Which of 13 films with (010) faces has an ionisation energy of 7.340 eV, within 0.100 eV? The ionisation energy is calculated for one candidate at a time with WC in SIESTA 5.4.2. The structures used here come from an earlier relaxation with PBE.

Candidates and their band gap, from prior calculations:

```
candidate          crystal structure                    film  band gap (eV)
HfTiO4(010)                   P2_1/m                   3.6 Å          3.711
YScInN3(010)                       –   7 Å, Y at the surface          1.140
SiGe5(010)                      Imm2        18.2 Å, H-capped          0.491
YSc3Ga2In3N9(010)                  –  7 Å, Ga at the surface          0.345
Mg2ZnCdO4(010)                    Cm                   8.4 Å          1.634
YSc3Al2In3N9(010)                  –  7 Å, Al at the surface          0.753
CsPbI3(010)                     Pnma                   9.8 Å          2.775
AlGaInP3(010)                     Cm                   4.0 Å          2.031
ZrHfO4(010)                     Cmmm                  13.8 Å          3.373
Si2Sn(010)                      Imm2         6.2 Å, H-capped          1.054
K2SiPbTe4(010)                  C2/m                   6.3 Å          0.158
Ge2SnTe2S(010)                    Cm                   4.2 Å          1.021
Bi4PClO4(010)                   C2/m                   3.9 Å          1.124
```

The choice follows a trend seen in earlier results for films with (010) faces: where the band gap is larger, the ionisation energy is mostly higher.

First calculated: SiGe5(010), at 4.248 eV. To bring the value up, ZrHfO4(010) is taken next, with a larger band gap of 3.373 eV. It gives 7.279 eV. The target value 7.340 eV is met by this crystal, and the search stops.